Task: find the thickness of a film with (110) faces at which the band gap of BP (zinc blende) reaches 1.422 eV, within 0.006 eV. Calculations use HSE06@PBE in GPAW. All structures were first relaxed with PBE and then used as input. Only 6.4, 8, 9.6 and 11.3 Å are available as settings for the runs.

At 9.6 Å, the first calculation yields 1.320 eV. Below target. A run at 11.3 Å is added to determine the direction and returns 1.065 eV. Wrong direction. Going back past the earlier setting to 8 Å gives 1.418 eV. That meets the target of 1.422 eV within the set tolerance, so no further runs are needed.

The runs described above are listed below in the order in which they were carried out.

| thickness (Å) | band gap (eV) |
|---|---|
| 9.6 | 1.320 |
| 11.3 | 1.065 |
| 8 | 1.418 |